For Al2O3 (C2/m), the biaxial strain in the (001) plane is sought that brings the band gap to 4.85 eV, within 0.02 eV, using PBEsol calculations in GPAW. Calculations are available only at -4.5, -3, -1.5 and 0 %.

The first run, at 0 %, gives 4.45 eV. The opening run, at an extreme setting, gave too low a value. That leaves settings on a single side. Next is -1.5 %, with a result of 4.60 eV. A straight line through the last two runs reaches the target at about -4.0 %. The nearest available setting, -4.5 %, gives 4.86 eV. The value falls within the tolerance, and no further runs are needed.